Target: mean nearest-neighbour distance of 2.2603 Å ± 0.0200 Å among 10 crystals that contain oxygen. Candidates are calculated one by one with PET-OMat-S in UPET.

The table lists the mean atomic mass, known beforehand, for each candidate.

| candidate | structure | mean atomic mass (u) |
|---|---|---|
| SnSiO4 | F-43m | 35 |
| BaZrHfPbO6 | Pmmm | 71 |
| NiSb2O6 | P-31m | 44 |
| SnO2 | I4_1/amd | 50 |
| AlGaCO | P3m1 | 31 |
| NbVZnCdO7 | P1 | 39 |
| HfW2SnN4O4 | Cm | 65 |
| YCuO2 | R-3m | 46 |
| HfTi3O8 | Cmmm | 38 |
| LuScB2O6 | R-3 | 34 |

In earlier results for crystals that contain oxygen, mean atomic mass and mean nearest-neighbour distance mostly rise together: a higher mean atomic mass goes with a larger mean nearest-neighbour distance. The next candidate is chosen on that basis.

1. Starting with HfW2SnN4O4: 1.9567 Å.
2. Too low. BaZrHfPbO6, whose mean atomic mass is 71 u, is higher in mean atomic mass and gives 2.2655 Å.

Result for BaZrHfPbO6: 2.2655 Å, which meets the target.